Using AM05 in VASP 6.6.1, we search for the pressure at which the basal-plane product of resistivity and mean free path of NbN (WC type) lies within 0.200 ×10⁻¹⁶ Ω m² of 49.065 ×10⁻¹⁶ Ω m². Only the settings 0, 3, 6, 9 and 12 GPa are open to calculation, so the search proceeds over this list alone.

Our first run is made at 0 GPa, and it gives 51.920 ×10⁻¹⁶ Ω m². With the first setting taken from one end of the range, the value it gives is too high, and so the search can only continue in one direction. Moving on to 6 GPa, we obtain 49.481 ×10⁻¹⁶ Ω m². That moved towards the target without reaching it, so the next run goes on to 12 GPa and yields 47.533 ×10⁻¹⁶ Ω m². The target therefore lies between the results at 6 GPa and 12 GPa, so the next run is at 9 GPa, which lies between them. It gives 48.357 ×10⁻¹⁶ Ω m². No available setting meets the tolerance. The target of 49.065 ×10⁻¹⁶ Ω m² lies between the results for the neighbouring settings 6 GPa and 9 GPa, but both miss it by too much. Of the two, 6 GPa comes closest, giving 49.481 ×10⁻¹⁶ Ω m², and a straight-line interpolation between them places the target at about 7.1 GPa.